Among 9 films with (11-20) faces, we look for an electron affinity of 4.2 eV, allowing 0.1 eV. Candidates are calculated one after another with revPBE+D3(BJ) in CP2K. The crystal structures were relaxed beforehand with PBE.

From earlier calculations, the candidates have the following values of band gap.

| candidate | crystal structure | film | band gap (eV) |
|---|---|---|---|
| Al2GaIn2P5(11-20) | R3m | 4.0 Å | 2.16 |
| Cs2RbNaI4(11-20) | – | 11 Å, Na at the surface | 3.55 |
| LaGaO3(11-20) | R-3c | 8.4 Å | 2.62 |
| ZnCdSe2(11-20) | R3m | 6.3 Å | 1.80 |
| CdTe(11-20) | wurtzite | 7.0 Å | 1.96 |
| InN(11-20) | wurtzite | 3.6 Å | 1.16 |
| GaInAsN(11-20) | P3m1 | 3.7 Å | 1.37 |
| CsRbI2(11-20) | – | 11 Å, Rb at the surface | 3.58 |
| AlGaO3(11-20) | R-3 | 4.9 Å | 2.01 |

Since earlier results for films with (11-20) faces mostly pair a larger band gap with a smaller electron affinity, we choose candidates accordingly. Our first calculation, for LaGaO3(11-20), yields 3.4 eV. The value is too low, and CdTe(11-20), having a smaller band gap of 1.96 eV, is therefore examined. It gives 3.1 eV. The result for CdTe(11-20) breaks the rule of thumb, a reminder that the band gap is not the only factor. The search continues. Since the value falls short, we try InN(11-20), whose band gap is smaller at 1.16 eV. It gives 4.2 eV. With this result the crystal meets the target of 4.2 eV, and we stop after three runs.